In this part I wanted to find out at which strain along [11-20] under uniaxial stress the uniaxial stress of K3SbSe4 (R3c) reaches 0.125 GPa, within 0.020 GPa. To answer this I ran calculations with PET-OMat-S+D3(BJ) in UPET. The settings available to me were -1.5, -0.75, +0.75 and +1.5 %, and no others.

For a starting point I chose −0.75 %. This gave −0.054 GPa.

The value so far was too low. Since more stretching needs more tensile stress, I moved to +0.75 %, which gave 0.137 GPa.

Since this lies within the tolerance, I took it as the final result and stopped.